The aim is to find, among 16 crystals that contain magnesium, a crystal whose formation energy equals -1.739 eV/atom to within 0.100 eV/atom. Candidates are evaluated successively by PBE calculations with Quantum ESPRESSO.

For each candidate, the mean nearest-neighbour distance has been determined in earlier calculations. These values are collected below.

| candidate | mean nearest-neighbour distance (Å) |
|---|---|
| Mg2CrO4 (I4/mmm) | 1.8861 |
| SrLi8MgB4O12 (P2/m) | 1.6310 |
| MgCd2Se3 (I-4m2) | 2.6422 |
| MgZnTe2 (Pmn2_1) | 2.7133 |
| MgCdO2 (P3m1) | 2.0457 |
| Mg2TiSnO6 (R3) | 1.9892 |
| MgGa2O4 (spinel) | 1.9990 |
| BaMgTeO (R3m) | 2.6979 |
| Mg2BeHg2Te5 (R3m) | 2.7295 |
| MgAgN (half-Heusler) | 2.3914 |
| Mg3Zn2O5 (R-3m) | 2.1350 |
| MgSiSb2 (Pna2_1) | 2.6540 |
| Li2MgNb2O7 (I4/mmm) | 2.0280 |
| Mg2GeSn2O8 (C2/m) | 1.9816 |
| MgF2 (rutile) | 2.0159 |
| MgPd2PtN3F3 (Pm) | 1.9312 |

The choice of the next candidate is informed by earlier results for crystals that contain magnesium, in which the formation energy tends to be higher where the mean nearest-neighbour distance is larger. The search starts with MgCd2Se3, which gives -0.826 eV/atom. The result being too high, the search proceeds to MgAgN, whose mean nearest-neighbour distance of 2.3914 Å is smaller. It returns 0.251 eV/atom. The result for MgAgN moved away from the target, contrary to the rule of thumb, indicating that the mean nearest-neighbour distance is not the only factor. The search continues. With the result too high, SrLi8MgB4O12 is selected for its smaller mean nearest-neighbour distance (1.6310 Å). Its calculated value is -2.402 eV/atom. A linear estimate from the two most recent results suggests a mean nearest-neighbour distance of approximately 1.8210 Å. The nearest remaining candidate is Mg2CrO4, with 1.8861 Å, which yields -2.015 eV/atom. A straight line through the last two results places the target at a mean nearest-neighbour distance of about 2.0680 Å. Among the remaining candidates, MgCdO2 (2.0457 Å) comes closest and gives -1.753 eV/atom. With this result, the desired crystal has been found after five runs in total.